Among 11 crystals of space group P3m1 that contain carbon, we calculate the longitudinal speed of sound of one candidate at a time with PET-OMat-S in UPET 0.3.1, looking for one within 0.1 km/s of 7.7 km/s.

Each candidate's mean atomic mass is known in advance, as the table shows:

\begin{tabular}{lr}
\hline
candidate & mean atomic mass (u) \\
\hline
Hf2NbCN2 & 81.7 \\
Si2SnC3 & 35.2 \\
Si5C & 25.4 \\
SiSnC2 & 42.7 \\
Ti2NbCN2 & 38.1 \\
NbAlC2 & 36.0 \\
Ti2AlW2C3 & 65.8 \\
Zr2NbCN2 & 52.6 \\
Ti3Al2W3C4 & 66.4 \\
Nb4CN3 & 53.2 \\
Hf2TaSiC2 & 98.3 \\
\hline
\end{tabular}

The choice is guided by a pattern seen earlier in crystals of space group P3m1 that contain carbon. Those whose mean atomic mass is higher mostly have a lower longitudinal speed of sound.

The first candidate is Ti2NbCN2, with a longitudinal speed of sound of 8.7 km/s. The value lies above the target. A crystal with a higher mean atomic mass should help, so Nb4CN3 (53.2 u) is next, giving 7.5 km/s. The last two results, joined by a straight line, reach the target at a mean atomic mass of about 50.7 u. Among the remaining crystals, Zr2NbCN2 is nearest with 52.6 u, giving 7.7 km/s. So this is the crystal we set out to find, and it took three runs to get there.